Choosing among films that contain selenium by electron affinity

Which of 8 films that contain selenium has an electron affinity of 3.630 eV, to within 0.040 eV? The electron affinity is calculated for one candidate at a time, with optB88-vdW in VASP 6.6.1. Structural relaxation was done beforehand, with PBEsol.

The table below lists the band gap of every candidate, taken from earlier calculations.

| candidate | crystal structure | film | band gap (eV) |
|---|---|---|---|
| Pb2SeS(110) | P4/mmm | 12.0 Å | 0.97 |
| Ge5Te2Se2S(010) | Cm | 4.0 Å | 1.39 |
| GeSnTeSe(010) | R3m | 6.3 Å | 0.35 |
| Os3Te2Se4(001) | – | 9 Å, Te at the surface | 0.23 |
| OsSe2(001) | – | 9 Å, Se at the surface | 0.28 |
| K2SeBr2O5(11-20) | – | 12 Å, Se at the surface | 2.26 |
| MgPbSeS(11-20) | R3m | 6.0 Å | 0.89 |
| CdSe(10-10) | wurtzite | 18.7 Å | 0.89 |

To guide the choice, we rely on earlier results for films that contain selenium: where the band gap is larger, the electron affinity is mostly smaller.

1. The search begins with MgPbSeS(11-20), for which the result is 3.843 eV.
2. Since the value is too high, we try Pb2SeS(110), whose band gap is larger at 0.97 eV. The result is 3.631 eV.

That matches the target of 3.630 eV within the tolerance, and the search is complete after two runs.